### Finding the biaxial strain in the (111) plane that gives SrH2 (fluorite) the density we want

We want the biaxial strain in the (111) plane at which the density of SrH2 (fluorite) reaches 3.112 g/cm³, within 0.010 g/cm³, and we find it with PBEsol calculations in Quantum ESPRESSO. The runs are limited to -2.4, -1.2, 0, +1.2 and +2.4 %, and nothing in between.

We start at 0 % and get 3.062 g/cm³.

Right now we are too low. Here the physics helps: stretching a crystal usually lowers its density. That points us to -1.2 %, which gives 3.116 g/cm³. That is within the tolerance, so we stop here after two runs.